Let us find, among 11 crystals of space group Pm, one whose maximum zone-centre phonon frequency without LO shift is 264.20 cm⁻¹ within 20.00 cm⁻¹. We calculate the candidates one by one with PET-OMat-S in UPET. Each candidate's mean atomic mass is known in advance and listed here.

```
candidate    mean atomic mass (u)
Hf2NiPtSi4                  90.39
CoCuAu2Pd2                 121.54
Ti7NiSi8                    38.65
In2Ni3Ag3                   91.17
Zr3VB4                      45.98
NiCu5Sn2                    76.73
ZrSiGe3SnN8                 40.57
HfV3Si3Ge                   61.03
CoGeSnO4                    44.90
ZrHfCN                      73.93
Hf3Ti4TaSi8                 70.79
```

Earlier results for crystals of space group Pm show that those with a higher mean atomic mass mostly have a lower maximum zone-centre phonon frequency without LO shift. We use this to guide the choice. First up is Zr3VB4, with a result of 751.71 cm⁻¹. Since the result exceeds the target, the next candidate has a higher mean atomic mass. This is In2Ni3Ag3 (91.17 u), which gives 199.97 cm⁻¹. From the last two results, a straight line points to a mean atomic mass of about 85.91 u. Among those left, Hf2NiPtSi4 is closest with 90.39 u. The calculation gives 375.28 cm⁻¹. The search ends without finding a suitable crystal. By our rule and the values computed so far, the mean atomic mass should lie between 90.39 u and 91.17 u, yet none of the remaining candidates falls there. The closest result was for In2Ni3Ag3, which gave 199.97 cm⁻¹.